Using GFN1-xTB in tblite, we search for the biaxial strain in the (100) plane at which the density of B2AsN (P-4m2) lies within 0.01 g/cm³ of 4.65 g/cm³. The setting cannot be varied freely here, because results can be obtained at -1, 0, +1 and +2 % and at no other values.

We begin at 0 % and obtain 4.80 g/cm³.

At this stage the value is too high. It is known that stretching a crystal usually lowers its density, and so the setting +1 % should bring the value closer to the target. The run gives 4.72 g/cm³.

The straight line through the two latest runs meets the target at about +1.9 %. Taking the nearest available setting, +2 %, we find 4.64 g/cm³.

The result lies within the tolerance, and the search for 4.65 g/cm³ is complete after three runs.